### Selection among crystals of two elements of a crystal with a prescribed Young's modulus

Among 9 crystals of two elements, a crystal is sought whose Young's modulus is 188.6 GPa, to within 3.0 GPa. For this purpose the Young's modulus is calculated candidate by candidate with MEAM using LAMMPS. Values of the mean nearest-neighbour distance are available from earlier calculations for all candidates and are summarised in the following table.

| candidate | mean nearest-neighbour distance (Å) |
|---|---|
| Li7Mg (Im-3m) | 2.9958 |
| Co7Cu (C2/m) | 2.4927 |
| Cu4Pd (I4/m) | 2.5590 |
| CoCu (P-6m2) | 2.5030 |
| Co5Cu (P-3m1) | 2.4970 |
| Cu5Pt (P2/m) | 2.5606 |
| NiCu (P4/mmm) | 2.5199 |
| Co7Pt (Fm-3m) | 2.5763 |
| Fe7Co (P2/m) | 2.4636 |

Among crystals of two elements, earlier results indicate that the Young's modulus is mostly lower where the mean nearest-neighbour distance is larger. The candidates are selected with this in mind.

For the first candidate, Co7Cu, the calculation gives 210.8 GPa. To lower the result, a crystal with a larger mean nearest-neighbour distance is required, and Cu4Pd, with 2.5590 Å, is selected. It gives 136.6 GPa. A straight line through the last two results places the target at a mean nearest-neighbour distance of about 2.5125 Å. Of the candidates left, NiCu comes nearest, with 2.5199 Å, and it gives 187.3 GPa. Since this value lies within the tolerance, the crystal is identified as the one that was sought, three runs having been made in all.